# Which of the crystals of space group R3m reaches the wanted maximum zone-centre phonon frequency without LO shift?

We search 12 crystals of space group R3m for one with a maximum zone-centre phonon frequency without LO shift of 641 cm⁻¹, within 20 cm⁻¹, and calculate each candidate in turn with MACE-MPA-0 in MACE 0.3.16. We start from the mean nearest-neighbour distance of each candidate, which earlier calculations provide. These values appear in the table below.

| candidate | mean nearest-neighbour distance (Å) |
|---|---|
| CdSnTeSe | 2.988 |
| In7As2P5 | 2.600 |
| AlCu2Ag2 | 2.638 |
| TiTaSiC | 2.282 |
| CdGeTeSe | 2.814 |
| ZrHf4C4N | 2.297 |
| LuAlO3 | 1.939 |
| MgCu4S5 | 2.292 |
| Hf4TiCN4 | 2.238 |
| GeSn2C2 | 2.118 |
| GeSn9 | 2.794 |
| Hg2AsCl | 2.664 |

Earlier results for crystals of space group R3m suggest a rule of thumb. If the mean nearest-neighbour distance is larger, the maximum zone-centre phonon frequency without LO shift is mostly lower, and this steers the search.

For MgCu4S5, the first candidate, we get 343 cm⁻¹. The result is too low. Next comes LuAlO3, whose mean nearest-neighbour distance is smaller at 1.939 Å, and it yields 630 cm⁻¹. So this crystal is the one we look for, found after two runs.